### Finding the biaxial strain in the (0001) plane that gives WS2 (R3m) a chosen effective electron mass

I tried to determine the biaxial strain in the (0001) plane at which WS2 (R3m) reaches an effective electron mass of 0.45 mₑ, allowing a deviation of 0.01 mₑ. All runs were done with MS2 in VASP. Before these calculations, I had relaxed the crystal structures with PBE+D3(BJ). Only -3.6, -2.4, -1.2 and 0 % could be used as settings in my runs.

At 0 %, where I began, the value came out as 0.53 mₑ.

Since I had started at one end of the range and the result was too high, I could only move in one direction. I chose −2.4 % next, and it gave 0.46 mₑ. The result is within the tolerance, which ended the search after two runs.